# Screening of crystals of space group F-43m that contain oxygen for a target band gap

It is to be found which of 8 crystals of space group F-43m that contain oxygen reaches a band gap of 4.02 eV to within 0.10 eV. For this, PW91 calculations in GPAW are run on one candidate at a time. Values of volume per atom from earlier calculations are given below for each candidate.

| candidate | volume per atom (Å³) |
|---|---|
| SnSiO4 | 22.8 |
| ZrSiO4 | 23.7 |
| HfSiO4 | 23.7 |
| SrZrTiPbO6 | 13.3 |
| MgZnGa4O8 | 10.9 |
| SiCO4 | 13.6 |
| SrCaZrTiO6 | 13.0 |
| TiSiO4 | 21.0 |

Among crystals of space group F-43m that contain oxygen, a larger volume per atom has mostly been found together with a larger band gap in earlier results. The choice of the next candidate is guided by this.

A first calculation was made for ZrSiO4, giving 4.93 eV.

Since the result was too high, TiSiO4 was chosen next for its smaller volume per atom of 21.0 Å³. A value of 4.02 eV was obtained.

The target of 4.02 eV is met by this crystal, so the search is ended here.